I searched for the biaxial strain in the (0001) plane that gives Zn2TeS (R3m) a mean nearest-neighbour distance of 2.4125 Å, accepting a deviation of 0.0010 Å. All runs used PBE+D3 with CP2K. Runs are possible at -1.6, -0.8, 0, +0.8 and +1.6 % and at no other settings.

At 0 %, the calculation gives 2.4215 Å. Because stretching a crystal usually moves its atoms apart, and the current value is too high, the appropriate next step is −0.8 %. The run there gives 2.4123 Å. The result is within the tolerance, which ends the search after two runs.